# Locating a prescribed band gap among crystals that contain oxygen

Which of 12 crystals that contain oxygen has a band gap of 4.74 eV, to within 0.10 eV? To answer this, candidates are calculated one after another with r2SCAN, using the unnamed code.

Earlier calculations give the following values of the formation energy for the candidates.

| candidate | structure | formation energy (eV/atom) |
|---|---|---|
| GeSnO4 | Immm | -1.79 |
| ScTaPb2O6 | Pmm2 | -2.58 |
| LaVO4 | I4_1/amd | -3.29 |
| Zn4Si3GeO12 | R3 | -2.11 |
| HfGe3O8 | I4/mmm | -1.63 |
| NaLi2Rh3O6 | C2/m | -1.39 |
| SrCaHf2O6 | I-42m | -3.62 |
| La2MgGeO6 | R-3 | -3.12 |
| La2ScAlO6 | P4/mmm | -3.62 |
| TiSiO4 | P2 | -3.07 |
| Cs2Ge2O3 | R-3m | -1.50 |
| CrBiO3 | R3c | -1.84 |

Within crystals that contain oxygen, earlier results suggest that the band gap is mostly smaller where the formation energy is higher. The candidates are chosen with this in mind.

The first candidate is Cs2Ge2O3, whose band gap comes out as 1.45 eV.

As the value is too low, the search moved to a lower formation energy, taking LaVO4 (-3.29 eV/atom). The outcome was 3.45 eV.

Because the result is too low, a candidate with a lower formation energy followed, namely SrCaHf2O6 with -3.62 eV/atom. The calculated value is 4.78 eV.

SrCaHf2O6 meets the target with 4.78 eV, after three runs.